The question is at which biaxial strain in the (0001) plane the volume per atom of TaMo3Se8 (P-6m2) reaches 20.68 Å³, within 0.05 Å³. Calculations with PBE+D3(BJ) in VASP 6.6.1 answer it. Runs are possible only at the following settings: -1.6, -0.8, 0, +0.8 and +1.6 %.

The first setting is -1.6 %. It yields 19.61 Å³. The last result was too low. It follows from physics that stretching a crystal usually gives it more volume. The search accordingly proceeds to -0.8 %. The run gives 19.85 Å³. By a straight line through the last two points, the target lies near +1.97 %. +1.6 % is the nearest setting available. It yields 20.66 Å³. The tolerance is met. The search concludes with three runs in total.